### Which of the crystals of three elements has the target refractive index?

We look for a crystal with a refractive index of 2.466, give or take 0.050, among 15 crystals of three elements. The refractive index is computed for one candidate after another, with PBEsol in the unnamed code. For each candidate, the minimum direct gap from earlier calculations is as follows.

<table>
<tr><th>candidate</th><th>minimum direct gap (eV)</th></tr>
<tr><td>MgZn4S5 (I-4m2)</td><td>2.2</td></tr>
<tr><td>TiSnO4 (I4_1md)</td><td>1.7</td></tr>
<tr><td>ZrHf3O8 (P-4m2)</td><td>4.3</td></tr>
<tr><td>Ba5SeS4 (C2/m)</td><td>2.1</td></tr>
<tr><td>GaI3O9 (P6_3)</td><td>3.2</td></tr>
<tr><td>Na6CdBr8 (Fm-3m)</td><td>3.3</td></tr>
<tr><td>LiYO2 (P6_3/mmc)</td><td>3.4</td></tr>
<tr><td>CaLa2S4 (I-42d)</td><td>2.0</td></tr>
<tr><td>GeSiC2 (P3m1)</td><td>3.7</td></tr>
<tr><td>ZrIn2F6 (C2/m)</td><td>3.1</td></tr>
<tr><td>NbInO4 (P2/c)</td><td>3.4</td></tr>
<tr><td>HfGeO4 (Pmn2_1)</td><td>2.1</td></tr>
<tr><td>LuSc2F9 (Cmmm)</td><td>5.6</td></tr>
<tr><td>TiSnO3 (P2_1/m)</td><td>2.1</td></tr>
<tr><td>RbCdF3 (cubic perovskite)</td><td>4.7</td></tr>
</table>

In earlier results for crystals of three elements, the ones whose minimum direct gap is larger mostly have a refractive index that is lower, so the minimum direct gap is a useful guide here. The search begins with Na6CdBr8. Its refractive index is 1.749. Below the target. TiSnO4 has a smaller minimum direct gap, 1.7 eV, and gives 2.447. The calculation for TiSnO4 gives 2.447 and meets the target. The search took two runs.